AlP (zinc blende): adjusting biaxial strain in the (110) plane to reach a set density

To find the biaxial strain in the (110) plane at which the density of AlP (zinc blende) comes to 2.342 g/cm³ within 0.005 g/cm³, we ran r2SCAN+D3(BJ) calculations in GPAW. Calculations could be set up at -1.6, -0.8, 0, +0.8 and +1.6 % and at no other settings.

A first run was made at +1.6 % and gave 2.313 g/cm³. Because stretching a crystal usually lowers its density and the last result was too low, the next setting followed directly: 0 %. Its run gave 2.366 g/cm³.

Following a straight line through the last two points, the target should be reached near +0.72 %. We used +0.8 %, the nearest available setting, and obtained 2.339 g/cm³. That result met the target of 2.342 g/cm³, and no further runs were made.